To find the biaxial strain in the (001) plane giving Al4N3F3 (C2) a density of 3.51 g/cm³ (tolerance 0.01 g/cm³), a series of PBE calculations was carried out in SIESTA. Runs can be carried out at -2, -1, 0, +1 and +2 %, and nowhere in between.

The initial calculation, at −1 %, returns 3.46 g/cm³. At this stage the result is too low. It is known that stretching a crystal usually lowers its density, so the search moved to −2 %, which gave 3.52 g/cm³. As this is within the tolerance around the target, the search ends.